Here there are 9 crystals of space group R3m, and the goal is the one whose longitudinal speed of sound comes to 3.4 km/s, within 0.1 km/s. Each candidate is calculated separately with SevenNet-0, using SevenNet. For every candidate the mean atomic mass is already known, and here it is:

| candidate | mean atomic mass (u) |
|---|---|
| V2GeC | 47 |
| GdY2Fe9 | 70 |
| Zn3AlGaO6 | 35 |
| ZnCd4Te4Se | 110 |
| InAuTeSe | 130 |
| AlAuTeSe | 108 |
| GaAuTeSe | 118 |
| In2CS | 68 |
| ScInSe2 | 79 |

Earlier results for crystals of space group R3m show that a higher mean atomic mass mostly goes with a lower longitudinal speed of sound, and we use that to pick the next candidate. Our first pick is GaAuTeSe. It comes out at 2.9 km/s. The value is too low. The next choice is therefore AlAuTeSe, which has a lower mean atomic mass of 108 u, and its result is 3.0 km/s. A straight line through the last two results puts the target at a mean atomic mass of about 68 u. Among the candidates left, In2CS comes nearest with 68 u, and it gives 4.5 km/s. The value lies above the target. A crystal with a higher mean atomic mass should help, so ScInSe2 (79 u) is next, giving 3.4 km/s. So the search stops here, since this crystal is the one we were after, found after four runs.